Tuning the lattice parameter a of CaF2 (fluorite) by share of Ca replaced by Ba

The aim here is to find the share of Ca replaced by Ba at which CaF2 (fluorite) has a lattice parameter a of 5.67 Å, to within 0.01 Å. The runs were done with HSE06 in the unnamed code. Calculations are available only at the following settings: 0, 6.25, 12.5 and 25 %.

At 6.25 %, the starting point, the result is 5.52 Å.

Too low so far, and one point is not enough to choose a direction. The second run, at 25 %, gives 5.67 Å. That meets the target within the tolerance, which ends the search after two runs.